For AlAgSe2 (P-4m2), the share of Al replaced by Ga is varied until the lattice parameter c is within 0.0010 Å of 6.3492 Å. All runs use r2SCAN in the unnamed plane-wave code. The permitted settings are 0, 33.3, 66.7 and 100 %. No other values can be requested.

The search starts at 0 %, which gives 6.3359 Å. The search started at an end of the setting range. That run gave a value below the target, so the remaining candidates all lie on one side of it. 66.7 % is next and gives 6.3524 Å.

Since the target is bracketed by 0 % and 66.7 %, 33.3 % is tried next. It gives 6.3464 Å. Between 33.3 % and 66.7 %, which are neighbours in the set of settings, the result crosses 6.3492 Å without coming within the tolerance. Closest: 33.3 %, 6.3464 Å. Estimated position of 6.3492 Å by linear interpolation: about 49 %.